We looked for the biaxial strain in the (100) plane that brings the strain normal to the plane of Al2Ru (Fddd) to -0.493 %, with a tolerance of 0.050 %, using r2SCAN in VASP. The calculations could be done at -1, -0.5, +0.5 and +1 % only.

We started at +0.5 % and got -0.248 %.

Since a crystal that is stretched in a plane usually gets thinner across it and our value was too high, it made sense to try +1 % next. That run gave -0.498 %.

We stopped here, since this result is within the tolerance. In total the search took two runs.

To hit -0.493 % exactly, interpolation between the runs suggests a setting of about +0.990 %.